# Which of the crystals of four elements has the required effective electron mass

We searched 13 crystals of four elements for an effective electron mass of 0.098 mₑ (tolerance 0.020 mₑ), calculating one candidate after another with GLLB-SC in GPAW 26.7.0. The crystal structures had been relaxed beforehand with PBEsol. Previous calculations provide the minimum direct gap for every candidate, listed below.

```
candidate           minimum direct gap (eV)
BeCdNCl (P3m1)                        1.606
Sc2GaInO6 (R3)                        6.501
CdHgSnTe4 (I-4)                       0.503
Sr2CaMoO6 (Fm-3m)                     4.159
Mg3ZnSeS3 (Pmm2)                      4.819
MgPb2TeSe2 (Imm2)                     1.580
ZrGePb2N4 (Cm)                        3.656
ZnCdTeSe (Pmm2)                       1.370
In2SiGeO7 (Cm)                        4.993
Cd5TeSe2S2 (Imm2)                     1.066
Al2GaAsP2 (P3m1)                      2.679
Al2InBN4 (P-42m)                      3.402
AlGa2InAs4 (P-4m2)                    1.000
```

Earlier results for crystals of four elements suggest that the effective electron mass is mostly larger where the minimum direct gap is larger, and the search uses this as a guide. We began with Al2InBN4, which gives 0.277 mₑ. The result is above the target, so we moved to Al2GaAsP2, whose minimum direct gap is smaller at 2.679 eV. It gives 0.344 mₑ. With Al2GaAsP2 the result drifted away from the target, against expectation from the minimum direct gap. So the minimum direct gap is not all that counts, and we went on. Since the value is too high, a crystal with a smaller minimum direct gap is chosen next. This is ZnCdTeSe, with 1.370 eV, and it gives 0.099 mₑ. This meets the target of 0.098 mₑ, so it is the crystal in question.